## Finding the strain along [11-20] under uniaxial stress that gives AlN (wurtzite) its wanted minimum direct gap

This search asks at which strain along [11-20] under uniaxial stress AlN (wurtzite) reaches a minimum direct gap of 5.65 eV, within 0.01 eV. GPAW with HSE06@PBE supplies the values. Before these calculations, the crystal structures were relaxed with PBEsol. Only the settings -1.5, -0.75, 0, +0.75 and +1.5 % are available for a run, and the search stays within them.

The search begins at 0 %, which gives 5.54 eV.

Too low, and with only one run we cannot yet choose a direction. At -0.75 %, the second run yields 5.60 eV.

From a straight line through the last two points, the target lies at about -1.38 %. The nearest setting, -1.5 %, gives 5.65 eV.

The result falls within the tolerance, which completes the search.